I looked for the share of Al replaced by In at which the band gap of AlN (rock salt) reaches 1.4 eV, within 0.2 eV, by calculating it with PBEsol in Quantum ESPRESSO. Only 0, 25, 50, 75 and 100 % can be used as settings.

The first run, at 0 %, gives 4.6 eV. First run: an extreme setting, and the value is too high. There is nothing further out in that direction, so the search moves the other way. 25 % gives 2.0 eV.

That moved the result toward the target without reaching it, so the next run was further along, at 50 %. It yields 1.3 eV. That is close enough to the target of 1.4 eV, and no further runs were needed.